Finding the pressure that gives NbS2 (P6_3/mmc) a chosen volume per atom

Which pressure gives NbS2 (P6_3/mmc) a volume per atom of 18.9 Å³, within 0.1 Å³? Calculations with rev-vdW-DF2, carried out in CP2K 2026.2, settle this. No settings other than 0, 2, 4, 6 and 8 GPa can be run.

The initial run is made at 0 GPa and gives 19.6 Å³. The value so far is too high. It is known that pressure lowers the volume per atom. The next run therefore uses 4 GPa, which gives 18.3 Å³. A linear estimate based on the two most recent runs gives about 2.2 GPa. The nearest setting available is 2 GPa, and the result there is 18.9 Å³. This meets the target of 18.9 Å³ within the tolerance. Three runs were needed in total.

All runs discussed so far are collected in the following table, in the order of their execution.

| pressure (GPa) | volume per atom (Å³) |
|---|---|
| 0 | 19.6 |
| 4 | 18.3 |
| 2 | 18.9 |